# Locating the biaxial strain in the (001) plane at which SiGeSn2O8 (Immm) reaches a target band gap

Using VASP 6.6.1 with r2SCAN, we locate the biaxial strain in the (001) plane at which SiGeSn2O8 (Immm) reaches a band gap of 1.56 eV to within 0.04 eV. The crystal structures come from a prior relaxation with PBE. The available settings are limited to 0, +1, +2 and +3 %.

We start at 0 % and obtain 1.81 eV.

The result at the extreme setting exceeds the target, which leaves settings on a single side. Of these, +1 % is the next to run, and it returns 1.54 eV.

This satisfies the tolerance, and the search concludes.

By interpolation, the value would equal 1.56 eV at approximately +0.93 %.